# Crystals of space group Pm screened by formation energy

The aim was to find which of 9 crystals of space group Pm had a formation energy of -0.7425 eV/atom, within 0.0800 eV/atom. The formation energy was calculated for one candidate at a time with PBEsol in VASP 6.6.1. For each candidate, the mean nearest-neighbour distance from earlier calculations is given here.

| candidate | mean nearest-neighbour distance (Å) |
|---|---|
| Fe3NiB4 | 1.9481 |
| Na2H2SO | 1.5498 |
| ZrTiTa2Si4 | 2.5059 |
| Al2Ga3InN6 | 1.9242 |
| TiCo2IrSi4 | 2.3967 |
| La3YSc4O12 | 2.1369 |
| La2In2N3F3 | 2.2111 |
| TiSi2SnO8 | 1.8452 |
| ZnSnTeSe | 2.5572 |

In earlier results for crystals of space group Pm, those with a larger mean nearest-neighbour distance mostly also had a higher formation energy, and this trend guided the search.

First, Fe3NiB4 was calculated, giving -0.4294 eV/atom. Since the value was too high, TiSi2SnO8 was calculated next, as its mean nearest-neighbour distance of 1.8452 Å was smaller. The result was -2.5420 eV/atom. From the last two results, a straight line pointed to a mean nearest-neighbour distance of about 1.9328 Å. The remaining crystal closest to this was Al2Ga3InN6, with 1.9242 Å. Its result was -0.7688 eV/atom. This crystal satisfied the target within the tolerance, and no further candidates were checked.